Our task is to find, among 12 films that contain germanium, a crystal whose ionisation energy is 4.592 eV, within 0.080 eV. We use PBE in VASP and calculate one candidate after another.

From earlier calculations we already know the band gap of each candidate. Here they are:

<table>
<tr><th>candidate</th><th>crystal structure</th><th>film</th><th>band gap (eV)</th></tr>
<tr><td>Si4GeC(010)</td><td>Cm</td><td>3.6 Å</td><td>0.8</td></tr>
<tr><td>Si2Ge2SnC(100)</td><td>Imm2</td><td>3.8 Å</td><td>0.8</td></tr>
<tr><td>LiGeBO4(100)</td><td>I-4</td><td>6.8 Å</td><td>3.3</td></tr>
<tr><td>SiGeN2O(010)</td><td>Cm</td><td>6.0 Å</td><td>1.7</td></tr>
<tr><td>Si3Ge2Sn(11-20)</td><td>P3m1</td><td>6.1 Å, H-capped</td><td>1.5</td></tr>
<tr><td>SiGe(110)</td><td>zinc blende</td><td>7.8 Å, H-capped</td><td>1.3</td></tr>
<tr><td>GeSn3C2(11-20)</td><td>P3m1</td><td>3.8 Å</td><td>0.6</td></tr>
<tr><td>CsGeBr3(11-20)</td><td>R3m</td><td>4.0 Å</td><td>2.9</td></tr>
<tr><td>GeTe(11-20)</td><td>R3m</td><td>4.2 Å</td><td>0.5</td></tr>
<tr><td>GeSnSe2(11-20)</td><td>R3m</td><td>4.1 Å</td><td>1.1</td></tr>
<tr><td>CaGaGeH(11-20)</td><td>P3m1</td><td>6.2 Å</td><td>0.4</td></tr>
<tr><td>SiGe5(11-20)</td><td>P3m1</td><td>4.0 Å, H-capped</td><td>1.9</td></tr>
</table>

For films that contain germanium, a larger band gap mostly goes with a higher ionisation energy, as earlier results show. That helps us decide which candidate to try. First we calculate SiGeN2O(010) and get an ionisation energy of 6.606 eV. Since the result is too high, the next candidate should have a smaller band gap. We take CaGaGeH(11-20) (0.4 eV) and get 4.087 eV. The linear estimate from the last two results is a band gap of about 0.7 eV. Among those left, GeSn3C2(11-20) is nearest at 0.6 eV, and its result is 4.746 eV. Following a straight line through the two latest results, we want a band gap near 0.6 eV. GeTe(11-20), with 0.5 eV, is the closest one left. It gives 4.596 eV. This crystal meets the target of 4.592 eV, so no more candidates need to be checked. In total the search took four runs.